For TiO2 (I4_1/amd), the thickness of a film with (001) faces is varied until the mean nearest-neighbour distance is within 0.0001 Å of 1.9317 Å. All runs use r2SCAN in the unnamed plane-wave code. The permitted settings are 4.9, 9.7, 14.6 and 19.4 Å. No other values can be requested.

At 9.7 Å, the first calculation yields 1.9310 Å. This is too low. A single run does not show which direction raises the value, so a second run is made at 4.9 Å. It gives 1.9177 Å. Reversing direction, the run at 14.6 Å gives 1.9314 Å. The change was in the right direction but short of the target. At 19.4 Å, the result is 1.9317 Å. The result matches 1.9317 Å within the tolerance. The search ends after four runs.